### The band gap across crystals of three elements: looking for a given value

This section searches 11 crystals of three elements for one with a band gap of 2.541 eV. A deviation of 0.200 eV is allowed. Each candidate is calculated separately with HSE03 in VASP. Before these calculations, all structures were relaxed with PBE.

The table below shows the known mean atomic mass of each candidate.

```
candidate         mean atomic mass (u)
GeSnO3 (Amm2)                       48
Cd2SeS (P3m1)                       84
GeSiC2 (P6_3mc)                     31
AlIn3As4 (P-43m)                    84
La2CdS4 (I-42d)                     74
LaAlO3 (P3m1)                       43
Sc4InN5 (I4/m)                      36
ZrSi2O6 (C2)                        27
KGaF4 (I-4m2)                       31
Sc2InN3 (I4/mmm)                    41
Ga4As3P (Cm)                        67
```

We use a trend to guide the search. For crystals of three elements, earlier results link a higher mean atomic mass to a smaller band gap in most cases.

The first crystal to be calculated is Sc4InN5. It gives 1.844 eV. This result is too low. So the next candidate should have a lower mean atomic mass. I chose GeSiC2, with a mean atomic mass of 31 u. It gives 2.511 eV. The result lies within the tolerance. This crystal is the answer, found after two runs.